I search 13 crystals of space group P3m1 for a minimum optical phonon frequency of 64.4 cm⁻¹, within 4.0 cm⁻¹, calculating each candidate in turn with PBEsol in VASP.

The volume per atom of each candidate is known from earlier calculations and is listed below.

\begin{tabular}{lr}
\hline
candidate & volume per atom (Å³) \\
\hline
LuYO3 & 12.908 \\
SiGe7 & 22.368 \\
AlGaIn4P6 & 23.622 \\
Cd3HgTe2S2 & 29.482 \\
MgCd2AsP & 20.939 \\
BeGeAs2 & 19.664 \\
MgCd2O3 & 14.836 \\
GaBAsP & 16.651 \\
GeC5 & 7.609 \\
YScInN3 & 12.664 \\
CdCuS2 & 20.482 \\
InAuSe2 & 27.535 \\
InTlSbN & 23.070 \\
\hline
\end{tabular}

Earlier results for crystals of space group P3m1 show that those with a larger volume per atom mostly have a smaller value of minimum optical phonon frequency. I use this to choose the next candidate.

The search begins with YScInN3. Its minimum optical phonon frequency is 105.0 cm⁻¹. That is too high, so I take a crystal with a larger volume per atom next: GaBAsP, whose volume per atom is 16.651 Å³. It gives 96.2 cm⁻¹. Above the target. A crystal with a larger volume per atom comes next, CdCuS2 with 20.482 Å³, giving 50.1 cm⁻¹. Linear estimate from the last two runs: a volume per atom of about 19.294 Å³. Of those left, BeGeAs2 (19.664 Å³) is nearest and gives 64.7 cm⁻¹. BeGeAs2 meets the target with 64.7 cm⁻¹, after four runs.